This entry records a search among 10 crystals that contain tellurium for one with a formation energy of -0.2723 eV/atom, to within 0.0300 eV/atom. Candidates are calculated one after another using mBEEF in VASP.

The volume per atom of each candidate is known from earlier calculations and is listed below.

```
candidate           volume per atom (Å³)
MgCdTe2 (Pmc2_1)                  34.579
ZnAl2Te4 (P-42m)                  31.084
MgCd2Te3 (Pm)                     34.840
Ga2TeSe2 (I4_1md)                 30.100
BaNa2SiTe4 (I-42m)                35.975
GeBi2Te2Se2 (R-3m)                27.541
Sn4TeSe3 (Cmmm)                   28.427
Sn2PbTe3 (P-3m1)                  32.619
Al2TeC (P-4m2)                    18.578
Ga2TeS2 (I4_1md)                  27.011
```

Previous results for crystals that contain tellurium point to an opposing tendency, namely that a larger volume per atom mostly accompanies a lower formation energy. This informs the choice.

The search began with MgCd2Te3. Its formation energy came out as -0.7119 eV/atom.

Too low. Following the rule of thumb, Sn4TeSe3 was chosen next for its smaller volume per atom of 28.427 Å³, and it gave -0.2808 eV/atom.

The result matches the target of -0.2723 eV/atom, so this is the crystal that was looked for. The search took two runs.